# Search over thickness of a film with (100) faces for a specified electron affinity of SrS3 (Aea2)

At what thickness of a film with (100) faces does SrS3 (Aea2) have an electron affinity of 3.439 eV, within 0.010 eV? This is determined by calculation, using r2SCAN in the unnamed code. Calculations can only be run at the following settings: 6.7, 10.1, 13.5 and 16.9 Å.

Starting at 13.5 Å, the value obtained is 3.243 eV. Too low, and the direction is not yet known, so a second point was taken at 16.9 Å, giving 3.240 eV. The last step went the wrong way, so the next run was at 6.7 Å, on the other side. It gives 3.433 eV. This meets the target of 3.439 eV within tolerance. The search is complete after three runs.